## Which value of the share of Nb replaced by W gives NbSb2 (C2/m) the wanted lattice parameter a

Using PET-OMAD-S in UPET, we searched for the share of Nb replaced by W at which NbSb2 (C2/m) has a lattice parameter a of 10.215 Å, within 0.003 Å. Only 0, 8.33, 16.67 and 25 % are available as settings for the runs.

The run at 25 % gives 10.180 Å. The first run, at one end of the range of settings, gave a value below the target. All remaining settings lay on one side of it. We therefore ran 16.67 % next, which gave 10.197 Å. A straight line through the last two runs reaches the target at about 7.8 %. The nearest available setting is 8.33 %, which gives 10.213 Å. This meets the target within the tolerance. The search required three runs.

All runs described above are collected in the following table, in order.

| share replaced (%) | a (Å) |
|---|---|
| 25 | 10.180 |
| 16.67 | 10.197 |
| 8.33 | 10.213 |